### Setting the density of ZrZnIr4 (F-43m) by varying the pressure

At which pressure does the density of ZrZnIr4 (F-43m) reach 16.42 g/cm³, within 0.02 g/cm³? Runs with LDA in VASP answer this. The available settings are 0, 1.5, 3, 4.5 and 6 GPa. No other setting can be run.

Starting at 0 GPa, the result is 16.14 g/cm³. It is known that pressure raises the density. Because the current value is too low, the next run used 1.5 GPa and obtained 16.23 g/cm³. By a straight line through the last two runs, the target lies at about 4.7 GPa. Taking the nearest setting, 4.5 GPa, the result is 16.41 g/cm³. That result is within the tolerance, and the search stops after three runs.

Taken together, the runs form the sequence shown in the table below, from first to last.

| pressure (GPa) | density (g/cm³) |
|---|---|
| 0 | 16.14 |
| 1.5 | 16.23 |
| 4.5 | 16.41 |